Among 11 films with (10-10) faces, we look for a surface energy of 2.35 J/m² within 0.09 J/m². Candidates are run one after another with PBEsol in VASP 6.6.1.

Known values of the mean nearest-neighbour distance, taken from earlier calculations, are given for all candidates in the table.

```
candidate,crystal structure,film,mean nearest-neighbour distance (Å)
ScGaN2(10-10),R-3m,3.6 Å,1.972
MgTe(10-10),wurtzite,7.9 Å,2.720
Zr(10-10),hcp,8.3 Å,3.004
TaN(10-10),NiAs type,10.2 Å,2.152
TaCu(10-10),R-3m,4.8 Å,2.568
InSb(10-10),wurtzite,12.0 Å,2.798
ZnTe(10-10),P6_422,9.9 Å,2.603
CoRh(10-10),NiAs type,9.0 Å,2.506
CaMg2(10-10),P6_3/mmc,16.1 Å,3.213
CoPt(10-10),R-3m,6.2 Å,2.470
ZrHf2C3(10-10),P-3m1,8.5 Å,2.183
```

Guiding the search is a trend seen earlier in films with (10-10) faces, whose members with a larger mean nearest-neighbour distance mostly show a lower surface energy. We start with InSb(10-10), which gives 0.38 J/m². The value lies below the target. Next is ZrHf2C3(10-10), whose mean nearest-neighbour distance of 2.183 Å is smaller, and it gives 4.22 J/m². A straight line through the last two results puts the target at a mean nearest-neighbour distance of about 2.482 Å. Of the candidates left, CoPt(10-10) comes nearest with 2.470 Å, and it gives 2.28 J/m². This crystal is the one sought, so the search ends after three runs.